# The band gap of crystals that contain indium and the search for a target value

Using r2SCAN in the unnamed plane-wave code, we calculate the band gap of 8 crystals that contain indium one by one until a value of 1.2 eV, within 0.1 eV, is found.

The table below lists the formation energy of each candidate, as known from earlier calculations.

```
candidate   structure  formation energy (eV/atom)
In3Ag5           Amm2                      -0.035
AlGaInSb3      P6_3mc                      -0.213
Al5InSb6         C222                      -0.262
InAgAu2Sn2       Immm                      -0.055
Al6GaInAs8       Imm2                      -0.570
SrMg2AlIn        I4mm                      -0.271
InAu3O2          Pmma                      -0.134
Ba2Al3InO8         P3                      -2.972
```

We know from earlier results that, within crystals that contain indium, a higher formation energy usually comes with a smaller band gap, and we let this guide the choice.

The search opens with In3Ag5, which gives 0.0 eV. The result lies below the target, and we therefore turn to a crystal with a lower formation energy: Al6GaInAs8, whose formation energy is -0.570 eV/atom. It gives 1.5 eV. If the value changed linearly with the formation energy, the target would lie at about -0.463 eV/atom. Of the candidates still open, SrMg2AlIn (-0.271 eV/atom) is the closest, and it gives 0.0 eV. At this point the search has come up empty. Read through the rule that steered the search, the results so far suggest that the crystal we want should have a formation energy between -0.570 eV/atom and -0.271 eV/atom. None of the candidates we have not yet tried has a value in that window. Of all the crystals computed, Al6GaInAs8 came closest, at 1.5 eV.